Matching a target ionisation energy across films that contain strontium

We search 14 films that contain strontium for an ionisation energy of 3.252 eV within 0.100 eV, calculating each candidate separately with PBEsol in VASP. The following table lists the band gap for each candidate, taken from earlier calculations.

```
candidate        crystal structure                    film  band gap (eV)
SrCa2F6(100)                I4/mmm                   7.8 Å            5.7
SrZn2Sb2(11-20)              P-3m1                   9.0 Å            0.7
SrCaO4(100)                   I422                   7.3 Å            2.4
SrCd2Sb2(11-20)              P-3m1                   7.1 Å            0.4
SrPbF4(11-20)                 R-3m                   8.3 Å            4.8
SrSiN2(010)                 P2_1/c                   7.3 Å            1.9
SrSe(110)                rock salt                  11.0 Å            1.6
Sr2TiO4(001)                I4/mmm                  12.5 Å            2.0
SrCaTi2O6(100)               I-42m                  10.8 Å            2.6
SrZnTe2(110)                     –  9 Å, Zn at the surface            0.2
BaSrI2F2(010)               P2_1/m                   6.8 Å            4.0
BaSrZr2O6(100)               I-42m                   8.7 Å            3.6
Sr3P4(010)                    Fdd2                   4.3 Å            1.4
Cs5Sr2Sb3(100)              I4/mmm                  11.7 Å            0.2
```

Earlier results for films that contain strontium show that those with a larger band gap mostly have a higher ionisation energy. This guides the choice among the candidates.

The first candidate is SrCa2F6(100), with an ionisation energy of 6.738 eV.

Too high, so we choose Sr3P4(010), whose band gap is smaller at 1.4 eV. Its result is 3.284 eV.

This crystal meets the target, and the search ends.